A wanted volume per atom among crystals of space group P3m1

Among 8 crystals of space group P3m1, which one comes to a volume per atom of 19.9 Å³, within 0.4 Å³? To find out, MACE-MPA-0+D3(BJ) calculations are run in MACE, one crystal at a time. For every candidate the mean atomic mass is known in advance. It is given in the table below.

```
candidate    mean atomic mass (u)
MgGeN2                       31.2
ZnSnO2                       54.0
Ga2AsP                       61.3
Si2SnC3                      35.2
ScGa2N3                      37.7
ScAlO3                       24.0
Ga8Te3Se3S2                  77.6
SrCeO3                       55.1
```

To choose among the candidates, we use what earlier results show for crystals of space group P3m1: a higher mean atomic mass mostly comes with a larger volume per atom.

Candidate 1 is SrCeO3. The calculation gives 15.3 Å³.

Since the value lies below the target, we take Ga8Te3Se3S2, whose mean atomic mass is higher at 77.6 u. Its result is 25.9 Å³.

A linear estimate through the last two points gives a mean atomic mass of about 64.9 u. The remaining crystal closest to that is Ga2AsP, at 61.3 u. It comes out at 21.6 Å³.

After three runs, the search ends without a match. The results so far, together with the rule that guided the search, place the wanted mean atomic mass between 55.1 u and 61.3 u, but none of the untried candidates falls in that range. The closest result was that of Ga2AsP, at 21.6 Å³.